Among 15 crystals of space group R3m that contain platinum, one with a formation energy within 0.0500 eV/atom of -0.6305 eV/atom is sought. Calculations are performed with PET-OMat-S in UPET for a single candidate at a time. The candidates and their volume per atom, as known from earlier calculations, are given in the table below.

| candidate | volume per atom (Å³) |
|---|---|
| CrCd2Pt2Ru | 19.68 |
| Fe3Ni3Pt | 12.13 |
| SrZnGaPt | 23.21 |
| GdYPt2Sn2 | 24.86 |
| AgPdPt4Sn2 | 17.16 |
| VCrCd2Pt2 | 19.09 |
| ScIn3Pt2 | 22.50 |
| LiIn3Pt2 | 21.85 |
| FeNi2Pt | 12.55 |
| Cu4Ag3Pt | 14.64 |
| Fe2CoPt | 12.84 |
| GdYPt2Sb2 | 24.44 |
| Cr2Pt2SnSb | 19.93 |
| CoPt2IrSi8 | 15.26 |
| Ni3PtSn4 | 17.86 |

Among crystals of space group R3m that contain platinum, a larger volume per atom has in earlier results mostly gone with a lower formation energy, and the selection is guided accordingly.

1. Cr2Pt2SnSb is calculated first. Its formation energy is -0.1504 eV/atom.
2. The value is above the target. A larger volume per atom is therefore sought, and GdYPt2Sn2 (24.86 Å³) is calculated next, giving -1.0077 eV/atom.
3. According to a linear estimate based on the last two results, the target corresponds to a volume per atom of about 22.69 Å³. ScIn3Pt2, at 22.50 Å³, is the closest candidate remaining and gives -0.6589 eV/atom.

Accordingly, this is the crystal sought, and the search is concluded.